Calculations with PBEsol in VASP determine at which biaxial strain in the (001) plane the density of GdTiGe (I4/mmm) comes to 7.65 g/cm³ within 0.01 g/cm³. The available settings are limited to -3, -2, -1 and 0 %.

At 0 %, the first calculation yields 7.44 g/cm³. The current value is too low. Since stretching a crystal usually lowers its density, the next run uses -1 % and gives 7.55 g/cm³.

A linear estimate from the last two runs places the target near -1.9 %. We run the closest available setting, -2 %, and obtain 7.65 g/cm³. The search therefore ends after three runs, since the result falls within the tolerance.